Target: a density of 6.069 g/cm³ (tolerance 0.010 g/cm³) for Zr2Hf2Se5S3 (P3m1), adjusted through the biaxial strain in the (0001) plane. Method: LDA, SIESTA 5.4.2. Within this data set, the setting takes the values 0, +1, +2 and +3 % only.

The initial calculation at 0 % yields 6.262 g/cm³. Because stretching a crystal usually lowers its density and the present value is too high, setting +2 % was taken next. It gave 6.075 g/cm³. This is within the tolerance, and the search ends after two runs.